The aim is to find the biaxial strain in the (010) plane at which ZrHf3O8 (Amm2) has a volume per atom of 10.671 Å³, within 0.020 Å³. The runs use PBEsol in VASP 6.6.1. Runs can be made at -1.5, -0.75, 0, +0.75 and +1.5 % only.

A first calculation at 0 % yields 10.866 Å³. The last result was too high. In general, stretching a crystal usually gives it more volume. This led to -0.75 % as the next setting, with a result of 10.768 Å³.

A straight line through the last two runs reaches the target at about -1.49 %. The nearest available setting is -1.5 %. It gives 10.670 Å³. The result lies within the tolerance. No further runs were needed.